The question considered here is at which biaxial strain in the (0001) plane the density of CoIr (R-3m) reaches 16.9 g/cm³, to within 0.1 g/cm³. It is answered by calculations with PET-OMat-S in UPET 0.3.1. It should be understood that results can be obtained solely at -2.4, -1.6, -0.8 and 0 %.

A first calculation at 0 % yields 16.2 g/cm³. At this stage the result is too low. It is known that stretching a crystal usually lowers its density, and the search therefore moves to −0.8 %, where the value is 16.4 g/cm³. A straight line through the last two runs reaches the target at about −2.80 %. The nearest available setting is −2.4 %, which gives 16.9 g/cm³. This result agrees with the target of 16.9 g/cm³ within the tolerance, and the search ends after three runs.